**Status of the search among crystals with the hcp structure for a wanted basal-plane product of resistivity and mean free path**

This search covers 13 crystals with the hcp structure. The target is a basal-plane product of resistivity and mean free path of 5.05 ×10⁻¹⁶ Ω m², with a tolerance of 0.40 ×10⁻¹⁶ Ω m², and I calculate the candidates singly with PBEsol in VASP.

Earlier calculations already provide the volume per atom of each candidate. I list these values here.

| candidate | volume per atom (Å³) |
|---|---|
| Pt | 15.1 |
| Tc | 14.0 |
| Co | 10.3 |
| Re | 14.6 |
| Ba | 57.8 |
| Ru | 13.3 |
| Sc | 23.7 |
| Pd | 14.6 |
| Al | 16.3 |
| Lu | 27.9 |
| Fe | 9.8 |
| Pb | 29.9 |
| Tl | 28.6 |

Earlier results for crystals with the hcp structure show that those with a larger volume per atom mostly have a larger basal-plane product of resistivity and mean free path, and I used this to guide my choice. Starting with Pt, I get 3.79 ×10⁻¹⁶ Ω m² for the basal-plane product of resistivity and mean free path. The value is too low. So the next pick is Al, whose volume per atom is larger, at 16.3 Å³. It gives 4.97 ×10⁻¹⁶ Ω m². With this result, I have found the crystal I was looking for, after two runs.